Target: a surface energy of 1.92 J/m², with a tolerance of 0.10 J/m², from a pool of 14 films that contain zirconium. We calculate candidates one by one with PET-OMAD-S in UPET 0.3.1.

We already have the mean nearest-neighbour distance for all candidates from earlier calculations. Here they are.

| candidate | crystal structure | film | mean nearest-neighbour distance (Å) |
|---|---|---|---|
| ZrHfO4(001) | P2_1 | 15.6 Å | 2.046 |
| ZrHfC2(110) | P4/mmm | 7.0 Å | 2.259 |
| Zr5Te4(110) | I4/m | 22.8 Å | 2.913 |
| Zr2NbC2N(10-10) | P-3m1 | 11.2 Å | 2.170 |
| ZrSi2(001) | Cmcm | 9.2 Å | 2.524 |
| ZrHfSi2(100) | Pmn2_1 | 5.6 Å | 2.538 |
| Zr3HfN4(11-20) | P-6m2 | 4.7 Å | 2.091 |
| ZrB12(001) | Fm-3m | 7.4 Å | 1.737 |
| Zr2AlN(10-10) | P6_3/mmc | 11.2 Å | 2.364 |
| ZrHf5N6(100) | C2/m | 4.8 Å | 2.198 |
| ZrSiO4(001) | I4_1/a | 10.5 Å | 1.735 |
| Zr5CN4(100) | C2/m | 4.7 Å | 2.090 |
| ZrPtSi2(100) | Pmn2_1 | 6.1 Å | 2.526 |
| Ca2ZrSnS6(010) | P2_1/c | 7.0 Å | 2.470 |

We can use what is known for films that contain zirconium. In earlier results, those with a larger mean nearest-neighbour distance mostly had a lower surface energy, so that is how we pick. For ZrHf5N6(100), the first candidate, the surface energy is 2.97 J/m². That is too high, so the next pick has a larger mean nearest-neighbour distance: ZrHfSi2(100), at 2.538 Å. It gives 1.97 J/m². The search stops with this crystal, since it is the one we were looking for.